We screen 9 films with (11-20) faces for an ionisation energy of 3.47 eV, with a tolerance of 0.10 eV. Each calculation uses PBEsol in GPAW and treats a single candidate.

Known values of the band gap, from earlier calculations, are listed for each candidate in the table.

```
candidate,crystal structure,film,band gap (eV)
ZnSiO3(11-20),R3m,9.4 Å,2.640
InCuSe2(11-20),P3m1,8.1 Å,0.694
Pb3Se2S(11-20),P-3m1,4.3 Å,1.562
InAuTe2(11-20),R3m,6.8 Å,0.236
YScAlN3(11-20),P3m1,9.5 Å,0.912
ZnCd2Te2Se(11-20),P3m1,6.6 Å,1.496
Cs4CuRhC4(11-20),P-3m1,5.6 Å,0.650
CaCdAsBr(11-20),P-6m2,9.6 Å,1.501
K4HgP2(11-20),R-3m,14.0 Å,0.569
```

The choice of candidates follows a trend in earlier results for films with (11-20) faces. There, a larger band gap mostly comes with a higher ionisation energy. The search begins with ZnCd2Te2Se(11-20). Its ionisation energy is 5.36 eV. Since the value is above the target, we try K4HgP2(11-20), with a smaller band gap of 0.569 eV. This gives 2.81 eV. By a linear estimate, the target corresponds to a band gap of about 0.809 eV. YScAlN3(11-20), at 0.912 eV, is the nearest remaining choice. It yields 3.21 eV. A total of three runs did not yield the wanted crystal. The search rule, together with these results, points to a band gap between 0.912 eV and 1.496 eV. None of the untried candidates has a band gap within these bounds. The result closest to the target was that of YScAlN3(11-20), at 3.21 eV.